**Determination of the strain along [010] under uniaxial stress required for a target volume per atom in CoNiPdSi6 (Imm2)**

The aim was to identify the strain along [010] under uniaxial stress at which CoNiPdSi6 (Imm2) has a volume per atom of 13.613 Å³, within 0.004 Å³. To this end, PBEsol calculations were carried out with VASP 6.6.1. No runs are possible at settings other than -1.6, -0.8, 0, +0.8 and +1.6 %.

The search was started at 0 %, where 13.633 Å³ was found. The value obtained so far was too high. Since stretching a crystal usually gives it more volume, the search moved to −1.6 %, which gave 13.597 Å³. A linear estimate from the previous two runs suggests −0.89 %. Accordingly, −0.8 % was chosen as the nearest available setting, yielding 13.614 Å³. The deviation from the target of 13.613 Å³ is smaller than the tolerance, and the search was stopped at this point.